# Target Young's modulus in crystals that contain copper

This search looks for a Young's modulus of 56 GPa, within 4 GPa, among 10 crystals that contain copper. Each candidate is calculated in turn, using SevenNet-l3i5 in SevenNet. Earlier calculations provide the volume per atom for all candidates, as listed here.

<table>
<tr><th>candidate</th><th>structure</th><th>volume per atom (Å³)</th></tr>
<tr><td>CdCuO2</td><td>R3m</td><td>14.31</td></tr>
<tr><td>AlInCu2O4</td><td>P2/m</td><td>12.14</td></tr>
<tr><td>FeCu2MoSb2</td><td>P4mm</td><td>16.63</td></tr>
<tr><td>CuAgAs2S2</td><td>Pmn2_1</td><td>21.94</td></tr>
<tr><td>HfCu2HgS4</td><td>I-42m</td><td>21.75</td></tr>
<tr><td>AlCu2Rh</td><td>P4/mmm</td><td>13.08</td></tr>
<tr><td>Co2Cu3</td><td>R-3m</td><td>11.51</td></tr>
<tr><td>AlCuSe2</td><td>R-3m</td><td>22.51</td></tr>
<tr><td>BaSrCu4O4</td><td>I-4m2</td><td>16.11</td></tr>
<tr><td>Zn2CuO3</td><td>C2</td><td>12.20</td></tr>
</table>

For crystals that contain copper, earlier results link the two properties. Those with a larger volume per atom mostly have a lower Young's modulus. The next candidate is chosen on this basis. Candidate 1 is BaSrCu4O4, with a result of 63 GPa. This is too high. So a crystal with a larger volume per atom is next: FeCu2MoSb2, with 16.63 Å³. It gives 55 GPa. This crystal is the match. The search took two runs.